We search 10 crystals that contain nitrogen for an effective electron mass of 0.363 mₑ, within 0.020 mₑ. Each candidate is calculated in turn with rSCAN in VASP 6.6.1.

For each candidate, the minimum direct gap is known from earlier work. The table collects these results.

| candidate | structure | minimum direct gap (eV) |
|---|---|---|
| AlGa2N3 | Imm2 | 2.98 |
| Ti2N2O | Cmc2_1 | 2.43 |
| Si3Ge3N8 | R-3m | 3.30 |
| MgSiN2 | R3m | 2.15 |
| AlIn2N3 | P3m1 | 0.74 |
| Si3N4 | P6_3/m | 5.21 |
| Al3Ga3In2N8 | Pm | 1.50 |
| YSc2InN4 | Pmm2 | 1.15 |
| HgSiPN | P3m1 | 0.34 |
| Sc3Al2BN6 | P3m1 | 3.04 |

In earlier results for crystals that contain nitrogen, the minimum direct gap and the effective electron mass mostly rise together. A larger minimum direct gap thus points to a larger effective electron mass. This guides the choice.

The first candidate is AlIn2N3. Its effective electron mass comes out at 0.118 mₑ. Since the result is too low, MgSiN2 comes next. Its minimum direct gap of 2.15 eV is larger. The calculation gives 0.290 mₑ. The last two results define a straight line. It meets the target at a minimum direct gap of about 2.75 eV. AlGa2N3, at 2.98 eV, is nearest among those left. It yields 0.229 mₑ. AlGa2N3 does not follow the rule of thumb. Its result is further from the target. Other factors besides the minimum direct gap must matter. We go on. Since the result is too low, Si3Ge3N8 comes next. Its minimum direct gap of 3.30 eV is larger. The calculation gives 0.364 mₑ. This is the crystal that was looked for. The search took four runs.